Calculations with LDA in the unnamed code are used to establish the biaxial strain in the plane normal to [001] that gives Cs2AgBiBr6 (Fm-3m) a minimum direct gap of 2.09 eV, to within 0.01 eV. Calculations are available only at the settings -3, -2.25, -1.5, -0.75 and 0 %.

A first calculation is made at 0 %, with the result 2.20 eV. The first run was made at an extreme of the available settings, and the value obtained was too high. Only the settings on one side therefore remain, and −0.75 % is taken next. It gives 2.19 eV. The result moved toward the target without reaching it. Continuing to −2.25 % gives 2.16 eV. The last step went in the right direction but not far enough, so −3 % is tried next. It gives 2.09 eV. The tolerance is met, and no further runs are needed. In all, four runs were made.